### Biaxial strain in the (100) plane as a means to set the mean nearest-neighbour distance of GaCd2CuS4 (I-42m)

The aim here is to find the biaxial strain in the (100) plane that gives GaCd2CuS4 (I-42m) a mean nearest-neighbour distance of 2.3541 Å, within 0.0008 Å. All runs use PET-MAD-S 1.6, in UPET. The calculations cover only the settings -3.6, -2.4, -1.2 and 0 %.

The search starts at 0 %. This gives 2.3651 Å. So far the value is too high. It is known that stretching a crystal usually moves its atoms apart. The search therefore moves to -1.2 %, which gives 2.3594 Å. A straight line through the last two runs reaches the target at about -2.3 %. The nearest setting available is -2.4 %. It gives 2.3537 Å. That is within the tolerance, so no further run is needed.